The search concerns 10 crystals that contain palladium, and the goal is a maximum atomic spin moment of 0.7 μB, within 0.1 μB. With LDA in VASP, the candidates are calculated one at a time. Earlier calculations give the volume per atom of each candidate, as listed in the following table.

```
candidate,structure,volume per atom (Å³)
Fe2CoNi2Pd3,Pmmm,12.0
Ni5Pd2,C2/m,11.4
FePd,P4/mmm,12.7
Fe2NiPdPt2,Cm,12.8
FeHgPd2O4,C2/m,12.4
CoNi4PdPt2,Pmmm,11.9
Ni3Pd,Pmm2,11.3
MnFeCo3Pd3,Pmmm,11.9
Fe3CoNiPd,P4mm,11.4
Mn2FePd3,Cmmm,13.2
```

Within crystals that contain palladium, earlier results show the maximum atomic spin moment mostly rising as the volume per atom does, so that a larger volume per atom points to a larger maximum atomic spin moment. This guides the selection. The search starts with MnFeCo3Pd3. Its maximum atomic spin moment is 2.9 μB. The result lies above the target. The next candidate therefore has a smaller volume per atom, namely Ni3Pd at 11.3 Å³, and gives 0.7 μB. With this result inside the tolerance, the search among the crystals stops here.